The task is to find the strain along [100] under uniaxial stress at which PdPt3Si4 (Pm) has a volume per atom of 15.320 Å³. A result within 0.005 Å³ counts. We use SevenNet-0 in SevenNet. Keep in mind that we cannot pick any setting we like. Runs exist for -2, -1, 0, +1 and +2 % and nothing else.

We begin with a run at 0 %. It returns 15.345 Å³. So far the value is too high. Since stretching a crystal usually gives it more volume, the search moves to −1 %. That run gives 15.320 Å³. This is within the tolerance, and the search ends. In total we made two runs.